## Screening films that contain gallium for a chosen surface energy

Out of 15 films that contain gallium, which has a surface energy of 1.330 J/m², within 0.040 J/m²? I computed candidates one after another with r2SCAN in VASP. Each candidate's mean nearest-neighbour distance, from earlier calculations:

```
candidate	crystal structure	film	mean nearest-neighbour distance (Å)
Ga3As2P(010)	Imm2	5.9 Å	2.3918
Al3Ga2Sb4P(11-20)	R3m	8.5 Å	2.5559
GaInSb2(11-20)	R3m	6.8 Å	2.7004
Ga2AsP(11-20)	R3m	3.9 Å	2.3176
GaIn4As5(11-20)	R3m	4.2 Å	2.5336
Al2GaAs3(100)	Imm2	12.1 Å	2.4375
Ga2In3P5(100)	C2	9.0 Å	2.4225
Ga2SbP(11-20)	P3m1	8.1 Å	2.4054
Al2GaSb2As(100)	Imm2	10.7 Å	2.5163
GaSnTe2(110)	P4/mmm	9.1 Å	2.9898
ScAl2GaO6(10-10)	P-3m1	10.9 Å	1.8732
GaSb(110)	zinc blende	6.6 Å	2.6502
Al3Ga2P5(010)	Cm	5.8 Å	2.3325
Ga2Te5(100)	I4/m	11.8 Å	2.6679
GaCuSe2(110)	I-42d	4.0 Å	2.3405
```

Earlier results for films that contain gallium show that a larger mean nearest-neighbour distance mostly goes with a lower surface energy, which guides the choice here. I started with GaIn4As5(11-20). Its surface energy comes out as 0.462 J/m². Fell short. Next, ScAl2GaO6(10-10), whose mean nearest-neighbour distance is smaller at 1.8732 Å, gives 1.357 J/m². It matches 1.330 J/m², which ends the search after two runs.